Target lattice parameter a of BaCa2Ti3O9 (Cmmm): scan over pressure

This search looked for the pressure at which BaCa2Ti3O9 (Cmmm) had a lattice parameter a of 5.503 Å, within 0.003 Å. All runs used rigid-ion Morse in LAMMPS. Only the settings 0, 1.5, 3, 4.5 and 6 GPa were accessible to the calculations.

At 4.5 GPa, the first calculation gave 5.487 Å. Because pressure usually shortens the lattice parameters, a value that was too low pointed towards 3 GPa. The run at 3 GPa gave 5.501 Å. This was within the tolerance, and the search ended there.